The aim of this numerical experiment is to find the strain along [11-20] under uniaxial stress at which the volume per atom of TaCrMo2N4 (P-6m2) reaches 9.528 Å³, within 0.006 Å³, using PBEsol calculations in VASP. Within the present set of calculations, the setting can take only the values -2.25, -1.5, -0.75 and 0 %, and values in between are not accessible.

We begin at 0 %, where the calculation yields 9.566 Å³.

As the current result is too high and stretching a crystal usually gives it more volume, the search continues on the side this indicates, with -0.75 %. That run gives 9.527 Å³. At -0.75 % the result of 9.527 Å³ satisfies the target of 9.528 Å³, and no further runs are needed. In total, two runs were made.